### Log: mean nearest-neighbour distance of MgZnO2 (P3m1) as a function of thickness of a film with (11-20) faces

Goal: a mean nearest-neighbour distance of 1.943 Å for MgZnO2 (P3m1), within 0.001 Å, by tuning the thickness of a film with (11-20) faces. Calculations: PBE in Quantum ESPRESSO. For this, I am restricted to runs at 4.9, 6.6, 8.2 and 9.9 Å.

Run 1 at 6.6 Å: 1.926 Å. That is too low, and one run does not tell me which way to go, so I made a second run at 8.2 Å. It gives 1.943 Å. Good enough: the result is within tolerance, and I made two runs in total.